The question is at which biaxial strain in the (001) plane the mean nearest-neighbour distance of Ba2ZrTiO6 (P4/mmm) reaches 2.2214 Å, within 0.0010 Å. Calculations with PET-OMat-S in UPET 0.3.1 answer it. Calculations are available only at -0.75, 0, +0.75 and +1.5 %, so the answer must be chosen from these settings.

At +0.75 %, the starting point, the result is 2.2149 Å. The value so far is too low. Since stretching a crystal usually moves its atoms apart, the next run uses +1.5 %, which gives 2.2209 Å. The result is within the tolerance, which ends the search after two runs.